# Candidates for a target density among crystals of space group P4/mmm

This section searches 12 crystals of space group P4/mmm for one with a density of 5.813 g/cm³ to within 0.300 g/cm³, calculating the density of each candidate in turn with AM05 in SIESTA 5.4.2. Each candidate is listed with its mean atomic mass, which is already known.

| candidate | mean atomic mass (u) |
|---|---|
| W3Mo | 161.9 |
| Sr2TaSnO6 | 57.1 |
| NaBi | 116.0 |
| LaYN2 | 64.0 |
| Rb2CdPbBr6 | 97.0 |
| NbSnPb2O6 | 72.2 |
| Mg3ZnSe4 | 56.8 |
| Cs2PdCl4 | 73.4 |
| SrZnH4 | 26.2 |
| LiBi | 108.0 |
| TiSnPb2O6 | 67.7 |
| InAg2Au | 131.9 |

Trend for crystals of space group P4/mmm from earlier results: higher mean atomic mass, mostly higher density. The search follows this trend. The first candidate is Mg3ZnSe4. Its density comes out as 4.662 g/cm³. The result is too low. TiSnPb2O6, with a higher mean atomic mass of 67.7 u, follows and gives 8.650 g/cm³. A straight line through the previous two results gives a mean atomic mass of about 59.9 u for the target. Next is Sr2TaSnO6 (57.1 u), the nearest remaining, with 6.586 g/cm³. The closest result was that of Sr2TaSnO6, 6.586 g/cm³. By the computed values and the search rule, the wanted mean atomic mass lies between 56.8 u and 57.1 u. The list of untried candidates contains none in this range, and the search ends here without a match.